**Finding a target minimum direct gap for Bi2Te3 (R-3m) by varying the biaxial strain in the (0001) plane**

Here we search for the biaxial strain in the (0001) plane that gives Bi2Te3 (R-3m) a minimum direct gap of 0.591 eV, with a tolerance of 0.010 eV, by running mBJ calculations in VASP. The geometry of each crystal comes from an earlier relaxation with PBE+D3(BJ), a separate method. Runs are available at -2, -1, 0, +1 and +2 % and at no other settings.

We start at −2 % and get 0.664 eV. The value from the first run, made at the end of the range, is too high. The remaining settings all lie on one side, so 0 % comes next. It yields 0.532 eV. A straight line through the last two runs reaches the target at about −0.9 %. The nearest available setting is −1 %, which gives 0.595 eV. That result is close enough to 0.591 eV, and we can stop.